We want to know at what share of Al replaced by Pd the density of Al8Co (I4/mmm) comes to 9.3 g/cm³, give or take 0.4 g/cm³. To find out, we run MACE-MPA-0 in MACE. The available settings are 0, 37.5, 50, 75 and 100 %. Nothing in between can be computed.

The first run, at 50 %, gives 7.7 g/cm³. Since the value is too low and one run gives no direction, we try 100 % next, which gives 11.2 g/cm³. Drawing a straight line through the last two results, the target lies near 73 %. The nearest available setting, 75 %, gives 9.5 g/cm³. This value is close enough to the target, and we stop after three runs.